## Crystals of space group R-3m with a target maximum zone-centre phonon frequency without LO shift: a computational search

To identify which of 10 crystals of space group R-3m has a maximum zone-centre phonon frequency without LO shift of 237 cm⁻¹ within 30 cm⁻¹, we compute the maximum zone-centre phonon frequency without LO shift of individual candidates sequentially with MACE-MPA-0 in MACE. Earlier calculations provide the volume per atom for every candidate, as summarised in the following table.

```
candidate  volume per atom (Å³)
ZrSnH4                     9.69
In2CO                     14.13
Co2Ni2Cu                  11.10
NaLaS2                    26.11
HfTaSi2                   17.70
LaCeH6                    10.32
ZrWC2                     11.50
Sc3NO3                    12.59
TaVGe2                    16.65
Na2Li2SO                  16.92
```

Among crystals of space group R-3m, previous calculations indicate that a larger volume per atom generally accompanies a lower maximum zone-centre phonon frequency without LO shift, and the selection is made accordingly. The initial candidate, Na2Li2SO, returns a maximum zone-centre phonon frequency without LO shift of 400 cm⁻¹. This result is too high, so a crystal with a larger volume per atom is chosen next: HfTaSi2, with a volume per atom of 17.70 Å³. It gives 342 cm⁻¹. The result being too high, the search proceeds to NaLaS2, whose volume per atom of 26.11 Å³ is larger. It returns 233 cm⁻¹. With this result, the desired crystal has been found after three runs in total.